This search looks for the thickness of a film with (100) faces at which the band gap of ZnGeN2 (Pna2_1) comes to 1.628 eV, to within 0.020 eV. PBE calculations, run in CP2K 2026.2. These calculations start from structures relaxed with PBEsol. The grid of settings is fixed at 5.4, 8.2, 10.9 and 13.6 Å, so every run has to use one of these.

First run at 10.9 Å gives 1.153 eV.
The value is below target. To find the direction, a second run at 5.4 Å gives 1.622 eV.
1.622 eV at 5.4 Å is within tolerance. Search closed after two runs.